### Searching among crystals that contain lithium for a given isotopically pure lattice thermal conductivity at 300 K

Calculations with PET-MAD-S 1.6+D3(BJ), carried out in UPET 0.3.1 for one candidate after another, are used to find which of 10 crystals that contain lithium has an isotopically pure lattice thermal conductivity at 300 K of 11.69 W/(m K) within 0.90 W/(m K). Already available for all candidates is the mean atomic mass, listed in the following table.

| candidate | structure | mean atomic mass (u) |
|---|---|---|
| LiZnP | half-Heusler | 34.43 |
| LiAlO2 | R-3m | 16.48 |
| Li2Zn2AsP | P-4m2 | 41.76 |
| LiF | rock salt | 12.97 |
| Li2Te | antifluorite | 47.16 |
| Li2S | antifluorite | 15.31 |
| Li2O | antifluorite | 9.96 |
| LiZnPS4 | I-4 | 33.08 |
| NaLi2Sb | Heusler | 39.66 |
| LiO | P6_3/mmc | 11.47 |

Within crystals that contain lithium, earlier results show the isotopically pure lattice thermal conductivity at 300 K mostly falling as the mean atomic mass rises, so that a higher mean atomic mass points to a lower isotopically pure lattice thermal conductivity at 300 K. This guides the selection.

1. The search starts with Li2O. Its isotopically pure lattice thermal conductivity at 300 K is 35.67 W/(m K).
2. Being too high, the value points to a higher mean atomic mass. Accordingly, Li2Zn2AsP (41.76 u) is calculated next, giving 7.30 W/(m K).
3. According to a straight line through the two most recent results, the target corresponds to a mean atomic mass of about 36.84 u. Of the crystals not yet calculated, LiZnP, with 34.43 u, lies nearest, and it gives 12.50 W/(m K).

The crystal sought is therefore this one, found within the tolerance of the target after three runs.